Sought: a crystal among 9 crystals of three elements with a longitudinal speed of sound of 5.516 km/s, to within 0.100 km/s. Calculations use PBEsol in GPAW 26.7.0, one candidate after another. The mean atomic mass of each candidate is already known:

```
candidate  structure  mean atomic mass (u)
SiGeSn2         P3m1                    85
Ca4H7F         P-43m                    16
ZnCd3Se4       P-43m                    90
Li2AlPd        F-43m                    37
FeTeS         Pmn2_1                    72
Y4As2Se3       P-6m2                    82
NaLiS2          C2/m                    24
BaLiBi         P-6m2                   118
WSiC2           P3m1                    59
```

The choice rests on earlier results for crystals of three elements, in which a higher mean atomic mass mostly comes with a lower longitudinal speed of sound. The first candidate is Y4As2Se3, and its longitudinal speed of sound comes out as 4.224 km/s. Since the value is too low, WSiC2 follows, with its lower mean atomic mass of 59 u. The result is 6.716 km/s. A linear estimate puts the target near a mean atomic mass of 70 u, so FeTeS, the nearest remaining at 72 u, comes next. The result is 6.037 km/s. No untried candidate has a mean atomic mass between 72 u and 82 u, which is where the results so far and the search rule put the wanted crystal. The search therefore stops. Its closest result was 6.037 km/s, for FeTeS.